The aim was to find the pressure at which the lattice parameter c of Au4SnSb (R3) reached 13.520 Å, within 0.010 Å. This was answered with PET-MAD-S 1.6 calculations in UPET 0.3.1. Only the settings 0, 2, 4, 6 and 8 GPa were available for the runs.

A first run at 4 GPa gave 13.432 Å. Because pressure usually shortens the lattice parameters and the value so far was too low, the setting 2 GPa was tried next. It gave 13.491 Å.

Still short of the target after a step in the right direction, the search continued to 0 GPa. It gave 13.564 Å. No setting met the tolerance. The target of 13.520 Å lay between the results for the neighbouring settings 0 GPa and 2 GPa, but neither was close enough. The closer of the two was 2 GPa, with 13.491 Å. A straight line between the two results reached the target at about 1.2 GPa.